The c-axis lattice thermal conductivity at 300 K of Al2GaN3 (I4/mmm) is to be brought to 14.5 W/(m K), within 0.2 W/(m K), by choosing the strain along [100] under uniaxial stress. PET-OMat-S calculations in UPET are used. Runs can be made at 0, +1, +2 and +3 % only.

The first run is made at +3 %. The result is 12.6 W/(m K). A result that is too low at an extreme setting leaves settings on one side only. The search therefore continued with +1 %. This run gave 14.6 W/(m K). This is within the tolerance, and the search ended. Between the runs, an interpolation puts exactly 14.5 W/(m K) at about +1.10 %.